Using PBEsol in GPAW, I search for the pressure that gives BaZrPb2Se7 (Imma) a volume per atom of 29.2 Å³, with a tolerance of 0.1 Å³. Runs are possible at 0, 1.5, 3 and 4.5 GPa, and at no settings outside this list.

My first run is at 0 GPa and gives 30.2 Å³. At this point the result was too high. It is known that pressure lowers the volume per atom, so the next run used 3 GPa and gave 28.2 Å³.

A straight line through the last two runs reaches the target at about 1.5 GPa. The nearest available setting is 1.5 GPa, which gives 29.1 Å³. This result is close enough to the target of 29.2 Å³, and I end the search after three runs.